A search of crystals of space group Pnma for a prescribed volume per atom

One of 10 crystals of space group Pnma is to be identified whose volume per atom comes to 18.3 Å³, within 0.9 Å³. The candidates are calculated in turn with PBE in the unnamed code.

Known values of the mean atomic mass for the candidates are as follows.

```
candidate  mean atomic mass (u)
SrCaSi                    51.93
GaHO2                     25.68
HfSi                     103.29
Na2O                      20.66
ZnSnO3                    46.42
NaFeAsO4                  31.11
SrCaGe                    66.78
FeHO2                     22.21
NbCrP                     58.63
MnB                       32.87
```

The selection relies on a trend found earlier for crystals of space group Pnma: a higher mean atomic mass mostly accompanies a larger volume per atom. For SrCaGe, the first candidate, the calculation gives 31.0 Å³. Being above the target, the result points to a crystal with a lower mean atomic mass. For GaHO2, with 25.68 u, the calculation gives 8.5 Å³. A straight line through the two latest results reaches the target at a mean atomic mass near 43.58 u. With 46.42 u, ZnSnO3 is the nearest remaining candidate and gives 11.5 Å³. The value lies below the target. Choosing a higher mean atomic mass, the next candidate is NbCrP at 58.63 u, giving 13.6 Å³. The four runs made did not yield the wanted crystal. Its mean atomic mass is expected to lie between 58.63 u and 66.78 u, an estimate based on the results so far and on the rule that directed the search. Every untried candidate lies outside this interval. The closest value obtained was 13.6 Å³, for NbCrP.